At which share of Mo replaced by W does the density of ZrMo2N3 (Cmc2_1) reach 11.7 g/cm³, within 0.2 g/cm³? Calculations with PET-MAD-S 1.6 in UPET 0.3.1 are used to find it. No settings other than 0, 25, 50, 75 and 100 % can be run.

The search begins at 100 %, which gives 12.9 g/cm³. Too high at the extreme setting, so the next run moves inward. At 50 % the result is 10.6 g/cm³. From the last two runs, a linear estimate gives roughly 74 %. The closest setting that can be used is 75 %. It yields 11.7 g/cm³. That meets the target of 11.7 g/cm³. Search complete.